The target is a density of 10.821 g/cm³ for AlCu2Au (Heusler), within 0.040 g/cm³. The setting to vary is the pressure. Each run uses EAM in LAMMPS. We can run the calculation at 0, 2.5, 5 and 7.5 GPa only.

At 0 GPa, the first run gives 10.231 g/cm³. The value so far is too low. We know that pressure raises the density. So the next setting is 5 GPa. It gives 10.794 g/cm³. This is within the tolerance. The search ends.